Among 12 films with (11-20) faces that contain chlorine, we are looking for one whose ionisation energy is 5.021 eV, to within 0.200 eV. Each candidate is calculated in turn with HSE06@PBE in GPAW. For the geometry, we relied on structures that had already been relaxed with PBEsol. From earlier calculations, we already know the band gap of each candidate. The table below lists these values.

```
candidate         crystal structure                    film  band gap (eV)
NaLiCl2(11-20)                 R-3m                   7.5 Å           6.06
Cd2PCl(11-20)                     –   9 Å, P at the surface           1.67
Na3YCl6(11-20)                  R-3                  10.5 Å           5.93
Ca2NCl(11-20)                  R-3m                   7.2 Å           2.09
Li4NCl(11-20)                  R-3m                   3.6 Å           1.90
Li3AgPCl(11-20)                 R3m                  10.6 Å           2.29
LiInAsCl(11-20)                 R3m                   8.4 Å           2.33
K2BrCl(11-20)                  R-3m                   4.5 Å           5.39
Na2HCl(11-20)                  R-3m                   7.4 Å           4.27
CsBiClF5(11-20)                   –  8 Å, Cl at the surface           3.83
Cd4BiPCl2(11-20)                  –  9 Å, Bi at the surface           1.35
Ag2BrCl(11-20)                 R-3m                   3.9 Å           2.95
```

When choosing among films with (11-20) faces that contain chlorine, it helps that a larger band gap has mostly gone with a higher ionisation energy in earlier results for such crystals. We let this guide the search.

We begin with Ca2NCl(11-20), which gives 3.546 eV. The result is below the target. We therefore move to a larger band gap and try CsBiClF5(11-20) (3.83 eV), which gives 9.555 eV. From a straight line through the previous two results, the target should sit at a band gap near 2.52 eV. The best match left is LiInAsCl(11-20), whose band gap is 2.33 eV, and it gives 5.675 eV. The value lies above the target, so we turn to Li3AgPCl(11-20), whose band gap of 2.29 eV is smaller. It comes out at 4.944 eV. This is the crystal we were looking for.